Searching crystals of space group C2/m that contain oxygen for a crystal with a given band gap

The task is to find which of 11 crystals of space group C2/m that contain oxygen has a band gap of 3.89 eV, within 0.20 eV. The band gap is calculated for one candidate at a time with HSE06 in the unnamed code. Before these calculations, all structures had been relaxed with PBE.

The table below gives the known mean atomic mass for every candidate.

```
candidate  mean atomic mass (u)
NbAlO4                    30.65
CoNiPd2O4                 49.31
Cd2As2O7                  44.24
NaFeO2                    27.71
SnO2                      50.24
KCrO2                     30.77
HfNb2WO8                  56.34
Cd2P2O7                   36.25
V2Cd2O7                   39.88
Cd2Sb2O7                  52.76
ZnCd3O4                   58.33
```

Earlier results for crystals of space group C2/m that contain oxygen show that those with a higher mean atomic mass mostly have a smaller band gap. The search uses this to choose the next candidate.

Calculation of SnO2 comes first and gives 2.42 eV. To raise the result, the search moves to a lower mean atomic mass, choosing V2Cd2O7 (39.88 u). Its result is 3.91 eV. The value meets the target 3.89 eV within the tolerance, so this crystal is the result of the search.